A screen of films that contain platinum for a chosen density of states near the Fermi level

Among 12 films that contain platinum, we searched for one with a density of states near the Fermi level of 0.97 states/eV per atom, within 0.05 states/eV per atom, calculating the density of states near the Fermi level with PBE in VASP for one candidate at a time.

The following table lists the candidates together with their mean nearest-neighbour distance, taken from earlier calculations.

| candidate | crystal structure | film | mean nearest-neighbour distance (Å) |
|---|---|---|---|
| PtRu(0001) | – | 9 Å, Pt at the surface | 2.633 |
| Co3Ni2PtIr2(100) | – | 10 Å, Pt at the surface | 2.503 |
| Ni2PtSi6(11-20) | P-3m1 | 3.9 Å | 2.347 |
| Al2Pt(110) | antifluorite | 8.4 Å | 2.520 |
| Ni2Pd3Pt5(101) | – | 11 Å, Ni at the surface | 2.679 |
| CoPt(101) | P4/mmm | 6.5 Å | 2.601 |
| Ti2NiPtSi4(010) | – | 13 Å, Ni at the surface | 2.457 |
| Fe3Co2Pt(110) | P4/mmm | 3.9 Å | 2.420 |
| Al3CoNiPt(110) | P4mm | 4.1 Å | 2.487 |
| Pt2SiGe(100) | Pmn2_1 | 3.7 Å | 2.457 |
| Pt4Ir(001) | I4/m | 7.9 Å | 2.710 |
| Pt2Rh3Re5(110) | – | 10 Å, Pt at the surface | 2.626 |

Candidates were chosen according to earlier findings for films that contain platinum, in which a larger mean nearest-neighbour distance mostly accompanied a higher density of states near the Fermi level.

1. The calculation for Co3Ni2PtIr2(100), the first candidate, yielded 1.38 states/eV per atom.
2. As the result was too high, Fe3Co2Pt(110) followed, with a smaller mean nearest-neighbour distance of 2.420 Å. It gave 0.92 states/eV per atom.

The result met the target of 0.97 states/eV per atom within the tolerance, and this crystal was taken as the one sought.